Out of 14 crystals of three elements, we want the one with an effective hole mass of 0.9 mₑ within 0.1 mₑ. The effective hole mass comes from LDA calculations in SIESTA 5.4.2, done candidate by candidate. The atomic positions and cell shapes used here were obtained earlier with PBE. The table below lists the minimum direct gap of each candidate, taken from earlier calculations.

| candidate | minimum direct gap (eV) |
|---|---|
| Ca3ZnO4 (Pm-3m) | 1.06 |
| SiGeO4 (I4_1md) | 2.43 |
| Sc3InN4 (C2/m) | 1.37 |
| HfCdO3 (Cm) | 2.09 |
| Ga5InP6 (Cm) | 1.04 |
| Ag3PO4 (C2/c) | 0.86 |
| Si6SnC7 (R3m) | 2.33 |
| Si4SnC5 (I-4m2) | 1.17 |
| Hf3Ti3N8 (Imm2) | 0.89 |
| Y2ZnSe4 (I-42m) | 1.62 |
| TiSiC2 (P6_3mc) | 0.96 |
| GaIn2P3 (Cmc2_1) | 0.66 |
| AlIn5P6 (Pm) | 0.72 |
| Al3Ga2As5 (R3m) | 0.80 |

A useful guide for crystals of three elements: in earlier results, a larger minimum direct gap mostly came with a larger effective hole mass. We choose candidates with this in mind.

1. We begin with AlIn5P6 and obtain 0.1 mₑ.
2. That is too low, so next we take a crystal with a larger minimum direct gap: Sc3InN4, whose minimum direct gap is 1.37 eV. It gives 0.6 mₑ.
3. From the two latest results, a straight line gives a minimum direct gap of roughly 1.76 eV. Among those left, Y2ZnSe4 is nearest with 1.62 eV, and its result is 0.9 mₑ.

That is within the tolerance, so this is the crystal we were looking for.